The biaxial strain in the (110) plane is sought at which Ca2SiO4 (I4/mmm) has a density of 3.680 g/cm³ within 0.009 g/cm³. Each run is a MACE-MPA-0 calculation in MACE 0.3.16. The accessible settings are limited to -1, 0, +1 and +2 %.

Starting at -1 % gives 3.799 g/cm³.

The value so far is too high. Since stretching a crystal usually lowers its density, the next setting is 0 %, which gives 3.740 g/cm³.

A linear estimate from the last two runs puts the target near +1.0 %. The closest setting available is +1 %, which gives 3.682 g/cm³.

This meets the target within the tolerance, and no further runs are needed.